In this exercise we ask at which pressure the volume per atom of KNa3Ga6 (I4mm) reaches 21.9 Å³, within 0.1 Å³. We answer it with LDA calculations in the unnamed plane-wave code. Keep in mind that results can be obtained for 0, 1.5, 3 and 4.5 GPa only, so those are the settings we can check.

We start at 0 GPa. The result is 22.9 Å³. The current value is too high, and pressure lowers the volume per atom. Both together point to 3 GPa as the next setting. Running it gives 21.2 Å³.

A straight line through the last two runs reaches the target at about 1.8 GPa. The nearest available setting is 1.5 GPa, and it gives 21.9 Å³. This meets the target of 21.9 Å³ within the tolerance, which took three runs in all.

To keep track of the steps, the following table gives each run in turn, starting with the first.

| pressure (GPa) | volume per atom (Å³) |
|---|---|
| 0 | 22.9 |
| 3 | 21.2 |
| 1.5 | 21.9 |